Using PBE+D3(BJ) in Quantum ESPRESSO 7.5, we went through 11 sheets that contain selenium one candidate at a time, looking for one with an interlayer binding energy of 0.37 J/m², within 0.01 J/m². The layer spacing of each candidate is known from earlier calculations and is listed below.

```
candidate                           form  layer spacing (Å)
GaInSeS          turned 180°, Se over Ga               8.10
GaInSe2             parallel, Se over Ga               8.16
Bi2TeSe2            parallel, Se over Te               9.69
InSe       turned 180°, Se over a hollow               8.26
GeSe2            turned 180°, Se over Se               6.74
In2SeS            turned 180°, S over Se               8.93
Sb2Te2Se         turned 180°, Te over Sb               9.98
Al2SeS        parallel, Se over a hollow               8.00
Ga2SeS            turned 180°, S over Se               8.45
Bi2Se2S          turned 180°, Se over Bi               9.54
Bi2Te2Se            parallel, Te over Bi              10.25
```

Earlier work on sheets that contain selenium shows that their layer spacing and interlayer binding energy mostly rise together: a larger layer spacing tends to mean a higher interlayer binding energy. This informs our choice.

For Sb2Te2Se, the first candidate, we obtain 0.42 J/m².

The value lies above the target, so we move to Bi2Se2S, whose smaller layer spacing of 9.54 Å should help. It gives 0.37 J/m².

The result falls within the tolerance, so this is the crystal the search was after.